### Matching a target estimated Vickers hardness within a set of crystals of space group R3m

Here we search among 17 crystals of space group R3m for a crystal with an estimated Vickers hardness of 3.24 GPa, give or take 0.30 GPa. Each candidate is calculated separately with MACE-MPA-0 in MACE.

The table below lists the volume per atom of all candidates, taken from calculations done earlier.

```
candidate    volume per atom (Å³)
AlGaSbAs                     26.8
B5P4N                        10.5
GaIn4As2P3                   26.8
Al7As3P4                     21.8
Ga4InAs5                     24.9
Si9C5                        12.4
Ga5P4N                       19.0
Si9Ge5                       21.3
Ga5SbAs2P2                   23.6
Ge4Sn                        25.6
Si2Ge5Sn3                    25.9
In8As4P3N                    26.4
InBP2                        18.3
Ga5SbAs4                     24.8
AlIn4Sb2As3                  31.0
Al3InSbAs3                   26.2
Ga4BSb2As3                   23.7
```

We can let earlier results guide the search. Among crystals of space group R3m, those with a larger volume per atom have mostly shown a lower estimated Vickers hardness.

We begin with Al3InSbAs3, whose estimated Vickers hardness comes out as 3.74 GPa. To bring the value down toward the target, we pick a crystal with a larger volume per atom, namely AlGaSbAs with 26.8 Å³. It yields 4.22 GPa. For AlGaSbAs the rule of thumb fails, since the value moved away from the target. We keep in mind that the volume per atom is not all that counts and continue. Since the result is too high, the next candidate should have a larger volume per atom. AlIn4Sb2As3, at 31.0 Å³, gives 3.04 GPa. This crystal therefore meets the target of 3.24 GPa within the tolerance, and the search stops after three runs.